### Screening crystals of space group I-4m2 to match a target Debye temperature

Which of 13 crystals of space group I-4m2 had a Debye temperature of 286.6 K, within 20.0 K? To find out, we calculated the Debye temperature of one candidate at a time, using MACE-MPA-0 in MACE.

We began by looking up the volume per atom of each candidate, which earlier calculations had already provided. These values are collected here.

```
candidate   volume per atom (Å³)
TaAlO4                      11.8
TiNbCN                      10.4
AlB2PN2                      9.3
AlIn2N3                     14.0
LaFePtSi2                   17.4
B8Sb4AsP3                   15.2
MnFeNi2                     11.6
Zn4HgS5                     21.5
TaInSi2O8                   11.0
In2CuAsSe2                  26.9
ScNbSi2O8                   10.8
GdYSi4                      19.1
LaScAs2O8                   13.8
```

Our choice was guided by earlier results for crystals of space group I-4m2. In those, a larger volume per atom had mostly come with a lower Debye temperature.

We started with LaScAs2O8. Its Debye temperature was 402.8 K. This was too high, so next we chose a crystal with a larger volume per atom: LaFePtSi2, whose volume per atom is 17.4 Å³. It gave 361.5 K. The result was above the target. We therefore picked GdYSi4, with a larger volume per atom of 19.1 Å³, and got 329.3 K. Using a linear estimate from the last two results, we expected the target at a volume per atom of about 21.4 Å³. Among the remaining candidates, Zn4HgS5 was nearest, at 21.5 Å³. It gave 283.9 K. That was close enough, and we had found the crystal we were after.